This search asks which biaxial strain in the (001) plane gives Sc2GaInN4 (P2_1/m) a mean nearest-neighbour distance of 2.1714 Å, with a tolerance of 0.0020 Å. The answer comes from a series of calculations with PBEsol in the unnamed plane-wave code. Only -2.4, -1.6, -0.8 and 0 % are available as settings for the runs, and any answer must be chosen from among them.

We begin with a first run at -1.6 %, which gives 2.1760 Å.

With a value that is too high, we can use what physics tells us to pick the next setting. In this case stretching a crystal usually moves its atoms apart, which points toward -2.4 %, and that setting gives 2.1671 Å. The target 2.1714 Å lies between the results for -2.4 % and -1.6 %, which are neighbouring settings, yet neither result falls within the tolerance. The closer of the two is -2.4 %, with 2.1671 Å. A straight line between the two results would reach the target at about -2.01 %.